Target: a degree of spin polarisation near the Fermi level of 19.9 %, within 2.0 %. Candidates: 13 crystals of space group P4/mmm that contain copper. Method: PBEsol in GPAW, one candidate per run. The table lists the volume per atom of each candidate, taken from earlier calculations.

```
candidate,volume per atom (Å³)
Mn3Cu5Ag2,13.207
FeCo2Cu,10.933
AlCo2Cu,11.142
FeCuPt2,13.526
TiCu2Au,14.146
Ca2FeCuO4,11.601
Co7Cu,10.612
LaMnCu2,17.109
ScTiCu2,15.301
CoCu3,11.187
NiCu2Ru,11.832
Sc2V2CoCu,14.906
NiCu,10.852
```

In earlier results for crystals of space group P4/mmm that contain copper, a lower degree of spin polarisation near the Fermi level mostly comes with a larger volume per atom. Candidates are chosen with this in mind. For Mn3Cu5Ag2, the first candidate, the degree of spin polarisation near the Fermi level is 53.7 %. Too high, so a crystal with a larger volume per atom is tried: LaMnCu2, at 17.109 Å³, which gives 20.6 %. It meets the target within the tolerance. The search ends after two runs.